Which thickness of a film with (110) faces gives ZnO (zinc blende) a band gap of 2.720 eV, to a tolerance of 0.010 eV? Runs with HSE06@PBE in GPAW settle the question. The calculations start from structures relaxed beforehand with r2SCAN. The available runs are limited to the settings 6.4, 8, 9.7 and 11.3 Å.

At 6.4 Å, the starting point, the result is 3.001 eV. At the extreme setting used first, the value was too high. This leaves only the settings on one side to be tried. The run at 8 Å gives 2.881 eV. The change was in the right direction but too small, and 9.7 Å, further along, is tried next, giving 2.783 eV. The previous step moved towards the target without reaching it. Continuing to 11.3 Å yields 2.716 eV. The result meets the target within the tolerance, and the search stops here, after four runs.